## Screening crystals of space group C2/m for a set value of minimum direct gap

We look for a crystal among 11 crystals of space group C2/m with a minimum direct gap of 3.4 eV, to within 0.1 eV. Each run covers one candidate, with PBE+D3(BJ) in CP2K. Structures come from an earlier relaxation with PBE.

Each candidate's mean atomic mass is known beforehand:

| candidate | mean atomic mass (u) |
|---|---|
| Ga2O3 | 37.5 |
| Ag2IBr | 105.6 |
| MgSiO3 | 20.1 |
| Mg3Zn2O5 | 28.4 |
| Mg2As2O7 | 28.2 |
| Mg3ZnO4 | 25.3 |
| RbAu3S2 | 123.4 |
| ZnGa4CdO8 | 41.8 |
| AlGaCu2O4 | 36.0 |
| Na4CuAuP2 | 51.8 |
| Mg2ZnO3 | 27.0 |

The choice is guided by earlier results for crystals of space group C2/m: there, a higher mean atomic mass mostly means a smaller minimum direct gap. Starting with Na4CuAuP2, we obtain a minimum direct gap of 0.5 eV. The value falls short, so we choose a lower mean atomic mass. Mg3ZnO4, with 25.3 u, gives 3.3 eV. The target of 3.4 eV is met, and the search ends with this crystal.